The question for this entry: at which biaxial strain in the (0001) plane does the density of AlGa2As2P (P3m1) reach 4.24 g/cm³, within 0.01 g/cm³? We answer it with PBE calculations in the unnamed code. Runs are possible only at -1, -0.5, 0, +0.5 and +1 %.

At +1 % the result is 4.17 g/cm³. The current result is too low. It helps to recall that stretching a crystal usually lowers its density. Following that, we moved to +0.5 %, with a result of 4.20 g/cm³.

Fitting a straight line to the last two runs gives an estimate of about −0.17 %. We take 0 %, as close as we can get, and obtain 4.24 g/cm³. This is within the tolerance, and the search is complete after three runs.